At which thickness of a film with (001) faces does the ionisation energy of AgCl (rock salt) come to 5.436 eV, within 0.020 eV? Runs with PBEsol in VASP 6.6.1 were made to find out. Runs were possible only at the following settings: 5.4, 10.9, 16.3 and 21.8 Å.

A first run at 16.3 Å gave 5.363 eV.

The result fell short of the target, but a single run gave no direction. A second run at 5.4 Å gave 5.717 eV.

The results at 5.4 Å and 16.3 Å bracketed the target. A run at 10.9 Å, between them, gave 5.444 eV.

That met the target of 5.436 eV within the tolerance, so the search stopped.